We look for the biaxial strain in the (001) plane at which Nb4N3 (I4/mmm) has a mean nearest-neighbour distance of 2.137 Å (to within 0.001 Å), using PBEsol in GPAW 26.7.0. Runs can be performed at 0, +1, +2 and +3 %, but not at any intermediate setting.

We start at +3 %, which gives 2.130 Å. Our first choice was an extreme setting, and its result was too low. All remaining candidates therefore lie on one side, and +1 % comes next, with a result of 2.144 Å. Drawing a straight line through the latest two points puts the target near +2.0 %. At +2 %, the closest setting, the result is 2.137 Å. The result falls within the tolerance, and no further runs are needed.